Among 14 crystals of three elements, we look for a maximum zone-centre phonon frequency without LO shift of 391.1 cm⁻¹, within 20.0 cm⁻¹. The maximum zone-centre phonon frequency without LO shift of each candidate is calculated in turn, with PBE+D3(BJ) in VASP.

The following table gives the volume per atom for each candidate, as obtained in earlier calculations.

```
candidate  structure  volume per atom (Å³)
LiInO2        P4/nmm                11.554
TiSiS2          Pmm2                16.449
Cd2AsCl         P3m1                29.161
MgIBr           P3m1                29.891
HgICl          P-4m2                33.967
MgZnCl4         P2/m                21.587
Ag2SO4          Fddd                13.814
ZrTiS4          P3m1                20.379
CdSnO2          I4mm                18.380
Sc2Te2Se         R3m                26.931
GePbP2          P3m1                26.844
In2SbI        P6_3mc                40.096
MgGeO2          P4mm                14.770
WSnS4          P-6m2                19.513
```

For crystals of three elements, earlier results give a useful rule: the volume per atom and the maximum zone-centre phonon frequency without LO shift mostly move in opposite directions, so a larger volume per atom points to a lower maximum zone-centre phonon frequency without LO shift. We let this guide the search.

The first candidate is ZrTiS4, and its maximum zone-centre phonon frequency without LO shift comes out as 365.0 cm⁻¹. Since we are below the target, we move to a smaller volume per atom. The candidate is WSnS4 (19.513 Å³), and it gives 402.0 cm⁻¹. That is within the tolerance, so this crystal is the one we wanted.